### Progress on finding the strain along [11-20] under uniaxial stress that gives Si2GeSn (P3m1) the wanted transverse strain

The question for this part of the work was at what strain along [11-20] under uniaxial stress the transverse strain of Si2GeSn (P3m1) comes to -0.216 %, within 0.040 %. We answered it with PET-MAD-S 1.6 calculations in UPET. The calculations could only be carried out at -1.6, -0.8, +0.8 and +1.6 %, so the answer has to be read from these settings.

A first run at +1.6 % yielded -0.394 %.

The value obtained so far was too low, and since a crystal that is stretched in one direction usually shrinks across it, the search moved to +0.8 %, which gave -0.208 %.

That is close enough to the target of -0.216 %, and no further runs were needed.

An interpolation between the runs puts the setting for exactly -0.216 % at roughly +0.834 %.